**Which strain along [100] under uniaxial stress gives HfMn3Fe3Ge6 (P2) the uniaxial stress we want?**

For HfMn3Fe3Ge6 (P2), the aim is a uniaxial stress of -2.5 GPa, within 0.6 GPa. The question is what strain along [100] under uniaxial stress gets there, and PBEsol calculations in the unnamed plane-wave code answer it. The calculations can only be run at a fixed set of settings: -2, -1, +1 and +2 %.

The search opens at -2 %, with a result of -5.9 GPa. It is well established that more stretching needs more tensile stress. Given that the current value is too low, -1 % is the natural next choice, and it yields -2.9 GPa. That is within the tolerance, so the search ends after two runs.